## Adjusting the maximum zone-centre phonon frequency without LO shift of Ba4Ta2O9 (P6_3/m) by varying the strain along [1-100] under uniaxial stress

Which strain along [1-100] under uniaxial stress brings the maximum zone-centre phonon frequency without LO shift of Ba4Ta2O9 (P6_3/m) to 794.83 cm⁻¹, within 0.60 cm⁻¹, was established by successive PBEsol calculations with the unnamed plane-wave code. Calculations are available only at -2.4, -1.2, 0, +1.2 and +2.4 %, so the search is confined to these settings.

The search begins at 0 %, where the value is 788.80 cm⁻¹. The result lies below the target. To find out which way to go, a further run at -1.2 % was performed, which gives 791.72 cm⁻¹.

The straight line connecting the two latest results crosses the target at about -2.5 %, and the nearest available choice, -2.4 %, gives 794.69 cm⁻¹. This lies within the tolerance, and the search ended there.